### Search of crystals of three elements for a set value of minimum direct gap

The aim is to find which of 10 crystals of three elements has a minimum direct gap of 3.290 eV, to within 0.100 eV. The minimum direct gap is calculated with LDA in GPAW, one candidate at a time. The structures used had previously been relaxed with PBEsol.

The table below gives the known mean atomic mass of each candidate.

| candidate | mean atomic mass (u) |
|---|---|
| BiSI (Pnma) | 123 |
| SnSiO4 (P-6m2) | 35 |
| Tl3SbSe3 (R3m) | 139 |
| TaSbO5 (I4mm) | 55 |
| Mg3ZnO4 (Pm-3m) | 25 |
| Hf3SnO8 (P3m1) | 65 |
| GaIn3P4 (P-4m2) | 67 |
| YNbO4 (Cmmm) | 41 |
| Mg2GeO4 (I-42d) | 26 |
| HfSi5N8 (Pm) | 31 |

Earlier results for crystals of three elements show that those with a higher mean atomic mass mostly have a smaller minimum direct gap. This trend, which holds for crystals of three elements, guides the choice of candidates.

Beginning with HfSi5N8, the result is 2.963 eV. The value is too low. A crystal with a lower mean atomic mass is taken next, Mg3ZnO4 (25 u), and gives 3.358 eV. Being within the tolerance, this crystal satisfies the search, and no further candidates are examined.